### Finding the biaxial strain in the (110) plane that gives MgZnCu6 (P4/mmm) a chosen volume per atom

Which biaxial strain in the (110) plane brings the volume per atom of MgZnCu6 (P4/mmm) to 12.89 Å³, give or take 0.02 Å³? Runs with CHGNet 0.3.0 in the chgnet package settle it. The available runs cover -1.6, -0.8, 0, +0.8 and +1.6 % and nothing in between.

The first run, at +0.8 %, gives 12.92 Å³. The value so far is too high. Since stretching a crystal usually gives it more volume, the next setting to try is -0.8 %, which gives 12.75 Å³.

Since the target falls between the values at -0.8 % and +0.8 %, we try 0 %, which sits between them, and get 12.83 Å³. None of the settings works. The target of 12.89 Å³ lies between the values from 0 % and +0.8 %, adjacent settings that both fall outside the tolerance. Of these, +0.8 % is closer, with 12.92 Å³. Interpolating linearly, the target corresponds to about +0.53 %.